The question here is at which biaxial strain in the (001) plane the density of FeNi (P4/mmm) reaches 8.53 g/cm³, within 0.01 g/cm³. Calculations with CHGNet 0.3.0 in the chgnet package are used to answer it. Calculations are available only at the following settings: -1, -0.5, 0, +0.5 and +1 %.

Starting at +1 %, the result is 8.45 g/cm³. The value so far is too low. Since stretching a crystal usually lowers its density, the next setting to try is +0.5 %, which gives 8.48 g/cm³. Drawing a straight line through the two most recent results, the target lies at roughly -0.33 %. At the nearest setting, -0.5 %, the result is 8.53 g/cm³. The result lies within the tolerance of the target value, so no further runs are needed.